This section locates, by MEAM calculations in LAMMPS, the strain along [0001] under uniaxial stress for which the density of CuPt (R-3m) equals 15.67 g/cm³ within 0.01 g/cm³. Calculations are available only at -2, -1, 0, +1 and +2 %.

At 0 %, the first calculation yields 15.54 g/cm³. The value so far is too low. Since stretching a crystal usually lowers its density, the next run used -2 %, which gave 15.67 g/cm³. This value falls within the tolerance, and no further runs are needed.